For Rh (fcc), the biaxial strain in the (001) plane is sought that gives a volume per atom of 14.152 Å³, with a tolerance of 0.030 Å³. All runs use GFN1-xTB in tblite. The available settings are limited to -3, -2, -1 and 0 %, and each run uses one of these.

An initial run at 0 % returns 14.235 Å³.

At this stage the result is too high, and stretching a crystal usually gives it more volume. Setting −1 % is therefore run next. It gives 14.085 Å³.

Settings −1 % and 0 % are neighbours, and the target of 14.152 Å³ lies between their results. Neither result is acceptable. The closest is that for −1 %, namely 14.085 Å³, and linear interpolation between the two suggests the target would be met at about −0.6 %.